**Screening crystals of space group R-3 that contain selenium by their elastic constant C33**

Among 12 crystals of space group R-3 that contain selenium, one is sought whose elastic constant C33 is 159.2 GPa within 6.0 GPa. Calculations with MACE-MPA-0 in MACE 0.3.16 are run on one candidate after another.

For reference, the table below gives the volume per atom of the candidates, taken from earlier calculations.

```
candidate,volume per atom (Å³)
PdPt3Se8,20.0
CoMo6Se8,20.3
Mg6TeSeO12,11.0
Ni5CuSe6,15.9
LaScB2Se6,25.7
La2CoNiSe6,21.6
NiMo6Se8,20.3
ZnGeSe3,25.1
MgGeSe3,23.3
Fe5CuSe6,16.2
AlGaSe3,22.0
Mg3SeO6,10.6
```

Among crystals of space group R-3 that contain selenium, a larger volume per atom has mostly gone with a lower elastic constant C33 in earlier results. That guides the choice here.

Candidate one is LaScB2Se6, which gives 65.0 GPa. Since the result is too low, we turn to PdPt3Se8, which has a smaller volume per atom (20.0 Å³). It gives 128.6 GPa. By a linear estimate, the target needs a volume per atom of about 17.3 Å³. Among the remaining crystals, Fe5CuSe6 is closest at 16.2 Å³. Its result is 96.3 GPa. Against the rule of thumb, Fe5CuSe6 ends up further from the target. The volume per atom is not the only thing that matters here. Since the result is too low, we turn to Mg6TeSeO12, which has a smaller volume per atom (11.0 Å³). It gives 214.1 GPa. The last result sits above the target. Next comes Ni5CuSe6, with its larger volume per atom of 15.9 Å³, and it gives 157.0 GPa. This is the crystal we were looking for, so the search stops here.